Transverse speed of sound across crystals of space group Cm that contain selenium and choice of a crystal with the wanted value

Using the unnamed code with PBEsol, the transverse speed of sound was computed candidate by candidate to find which of 10 crystals of space group Cm that contain selenium comes to 1.659 km/s within 0.030 km/s.

From earlier calculations, the volume per atom is already known for every candidate. These values are collected below.

```
candidate,volume per atom (Å³)
Cd3HgTeSe2S,28.791
ZnCd3HgSe5,27.001
Cu2HgGeTeSeS2,22.260
Cu2HgSiTeSeS2,21.595
MgZn3Se4,23.284
Cu2HgSnTeSeS2,23.647
BeCu2SiSeS3,16.975
ZnInCuSe3,23.496
Ge2SnTe2Se,26.246
ZnHg3Te2SeS,28.825
```

Among crystals of space group Cm that contain selenium, a larger volume per atom has mostly gone with a lower transverse speed of sound in earlier results, and the choice of candidates follows this trend.

To begin, Cd3HgTeSe2S is taken, giving a transverse speed of sound of 1.533 km/s.

Since the value falls short, a candidate with a smaller volume per atom comes next. That is ZnCd3HgSe5 (27.001 Å³), which gives 1.669 km/s.

The search thus ends with this crystal, which meets the target within the tolerance.